This search asks which pressure gives BN (Fmm2) a band gap of 3.024 eV, within 0.030 eV. The calculations are done with LDA in CP2K 2026.2. Runs can be done at 0, 1, 2, 3 and 4 GPa, but not at any setting in between or beyond.

Our starting point is 1 GPa, which gives 3.166 eV. The value is above the target, but one run alone cannot tell us which way to move. A second run at 2 GPa gives 3.028 eV. This result is close enough, so no further runs are needed.